Calculations with PBE, performed in VASP, are used to locate the share of N replaced by C at which ZrN (rock salt) has a volume per atom of 12.5 Å³, within 0.1 Å³. Within this study, a crystal can be computed at 0, 33.3, 66.7 and 100 % only.

Starting at 0 % gives a value of 12.1 Å³. Since the first run already used an extreme setting and its result came out too low, there was no choice about the direction of the next step. That step was 33.3 %, with a result of 12.5 Å³. With this result inside the tolerance, the search is complete after two runs.